Matching a wanted minimum direct gap within films with (11-20) faces

Which of 11 films with (11-20) faces has a minimum direct gap of 0.89 eV, within 0.07 eV? To find out, I calculated the minimum direct gap with PBEsol in the unnamed code for one candidate after another. Here are the candidates with their mean nearest-neighbour distance, as found in earlier calculations:

```
candidate           crystal structure                     film  mean nearest-neighbour distance (Å)
Ca6Zn4S5F10(11-20)                  –  10 Å, Zn at the surface                                2.152
AlGaInP3(11-20)                  P3m1                    4.0 Å                                2.326
AlAgS2(11-20)                    P3m1                    8.7 Å                                2.318
LiNbO3(11-20)                     R3c                    5.1 Å                                1.851
MgGaInO4(11-20)                   R3m                    8.4 Å                                1.956
Hg5Te2Se2S(11-20)                 R3m                    4.4 Å                                2.597
In5Sb2P3(11-20)                   R3m                    4.3 Å                                2.576
In5Sb2AsP2(11-20)                 R3m                    4.4 Å                                2.582
RbPb2AsBr2(11-20)               P-6m2                    8.6 Å                                3.002
ZnInAsSe(11-20)                   R3m                    8.3 Å                                2.468
GaInAs2(11-20)                    R3m                   12.5 Å                                2.488
```

The choice of candidates follows earlier results for films with (11-20) faces: there, those whose mean nearest-neighbour distance is larger mostly have a minimum direct gap that is smaller.

First I calculated AlGaInP3(11-20) and got 2.08 eV.

To bring the value down, I turned to a crystal with a larger mean nearest-neighbour distance. That was Hg5Te2Se2S(11-20), at 2.597 Å, which gave 1.19 eV.

Too high. I picked RbPb2AsBr2(11-20) next, with a larger mean nearest-neighbour distance of 3.002 Å, and obtained 0.85 eV.

Since this result is within the tolerance, I stopped here. This is the crystal the search was for.